PBEsol calculations in ABINIT are used to find the biaxial strain in the (001) plane at which the volume per atom of HfSnO4 (Cmmm) equals 12.47 Å³ to within 0.02 Å³. Runs are available at -1, -0.5, 0, +0.5 and +1 % and at no other settings.

The search opens with a run at 0 %, which gives 12.29 Å³.

The value obtained so far is too low. Since stretching a crystal usually gives it more volume, the next run uses +1 %, which gives 12.47 Å³. That is within the tolerance, and the search stops here, after two runs in total.